## Selecting from crystals that contain tellurium by minimum direct gap

Task: among 11 crystals that contain tellurium, identify one whose minimum direct gap is 0.28 eV to within 0.07 eV. The minimum direct gap is obtained with rSCAN calculations in VASP, one crystal at a time. Structural relaxation had been carried out beforehand with PBEsol. The mean atomic mass, already known for each candidate, is listed below.

```json
[
  {"candidate": "Cd4TeSe2S", "structure": "Pm", "mean atomic mass (u)": 96},
  {"candidate": "MgZn4CdTe6", "structure": "C2", "mean atomic mass (u)": 97},
  {"candidate": "GeTeO4", "structure": "Cmmm", "mean atomic mass (u)": 44},
  {"candidate": "TiTe2O6", "structure": "P2_1/c", "mean atomic mass (u)": 44},
  {"candidate": "Y8Te3SO8", "structure": "P4/mmm", "mean atomic mass (u)": 63},
  {"candidate": "Sn2PbTe2Se", "structure": "P3m1", "mean atomic mass (u)": 130},
  {"candidate": "CsTe2O6", "structure": "R-3m", "mean atomic mass (u)": 54},
  {"candidate": "Zn3HgTe2S2", "structure": "P3m1", "mean atomic mass (u)": 90},
  {"candidate": "MgCdTe2", "structure": "P3m1", "mean atomic mass (u)": 98},
  {"candidate": "HgZnTe2", "structure": "R3m", "mean atomic mass (u)": 130},
  {"candidate": "InTlTeSe", "structure": "Ima2", "mean atomic mass (u)": 131}
]
```

For crystals that contain tellurium, earlier results show the minimum direct gap is mostly smaller where the mean atomic mass is higher. That points the way.

Candidate 1 is Cd4TeSe2S, with a minimum direct gap of 0.89 eV.

Since the value exceeds the target, we choose a higher mean atomic mass: Sn2PbTe2Se (130 u), which gives 0.27 eV.

The result agrees with the target of 0.28 eV within the tolerance, so this is the crystal sought.